Controlling the volume per atom of K3W4O12 (Im-3m) with the strain along [001] under uniaxial stress

For K3W4O12 (Im-3m), we look for the strain along [001] under uniaxial stress that brings the volume per atom to 12.45 Å³, allowing a tolerance of 0.02 Å³. Each run is a PBEsol calculation in the unnamed plane-wave code. The settings open to us are limited to -2, -1, 0, +1 and +2 %, so only these can be considered.

Our starting point is -2 %. There the result is 12.17 Å³. We know that stretching a crystal usually gives it more volume. With the current value too low, this points to -1 % as the next setting, and the run there gives 12.27 Å³. A linear estimate from the last two runs points to about +0.8 %. The nearest setting we can use is +1 %, and it gives 12.45 Å³. This meets the target: at +1 % the value is 12.45 Å³, against the target of 12.45 Å³. The search took three runs.